The aim is to find, among 9 point defects in crystals that contain titanium, one with a change in volume per atom of 2.1 %, within 0.1 %. Candidates are calculated one by one with PBEsol in the unnamed code.

From earlier calculations, the candidates have the following distances to the site's neighbours:

\begin{tabular}{lrrr}
\hline
candidate & crystal structure & defect & mean distance to neighbours (Å) \\
\hline
TiSi2 & P6\_222 & Zr-doped, cell of 27 atoms & 2.73 \\
SrTiO3 & cubic perovskite & P-doped, cell of 40 atoms & 1.76 \\
Hf2TiN3 & P2\_1/m & 12.5\% Zr & 2.26 \\
TiO2 & I4\_1/amd & Zn-doped, cell of 30 atoms & 2.04 \\
BaTiO3 & R3m & Cs-doped, cell of 35 atoms & 2.91 \\
TiN & rock salt & Ce-doped, cell of 32 atoms & 2.25 \\
ZrTiN2 & C2 & Fe-doped, cell of 32 atoms & 2.21 \\
Hf3TiN4 & C2/m & C-doped, cell of 48 atoms & 2.19 \\
TiB2 & P6/mmm & 4.17\% Nb & 2.39 \\
\hline
\end{tabular}

Within point defects in crystals that contain titanium, earlier results indicate that the change in volume per atom is mostly larger where the distance to the site's neighbours is larger. This guides which candidate comes next.

The first run, on P-doped SrTiO3, yields -2.4 %. The value falls short of the target, which points to a larger distance to the site's neighbours. Zr-doped TiSi2, with 2.73 Å, gives 2.1 %. With this result, the crystal sought is found after two runs.